# Finding the biaxial strain in the (001) plane that gives SiGe (zinc blende) the wanted mean nearest-neighbour distance

My target is a mean nearest-neighbour distance of 2.3775 Å for SiGe (zinc blende), with a tolerance of 0.0010 Å. I vary the biaxial strain in the (001) plane and calculate each setting with LDA in SIESTA. I can only run calculations at the following settings: -2.4, -1.6, -0.8 and 0 %.

I started at -2.4 %, which gives 2.3702 Å. The value so far was too low. Since stretching a crystal usually moves its atoms apart, I moved to -1.6 %, on the side this points to, and obtained 2.3779 Å. That is close enough to the target of 2.3775 Å, and the search ends here.